WMoN2 (P6_3/mmc): adjusting the strain along [0001] under uniaxial stress to reach a given density

Using UPET and PET-OMat-S, we look for the strain along [0001] under uniaxial stress at which the calculated density of WMoN2 (P6_3/mmc) equals 12.60 g/cm³, allowing a deviation of 0.01 g/cm³. For this task, the runs have been set up at -1.5, -0.75, 0, +0.75 and +1.5 % and at no other settings.

A first run at +1.5 % gives a value of 12.47 g/cm³. Our current result is too low, and we know that stretching a crystal usually lowers its density. This tells us which side of the range to search, and the next run, with 0 %, gives 12.57 g/cm³.

A linear estimate from the last two runs puts the target at roughly -0.45 %. The nearest setting available is -0.75 %, which gives 12.61 g/cm³. This lies within the tolerance of the target, so the search ends here.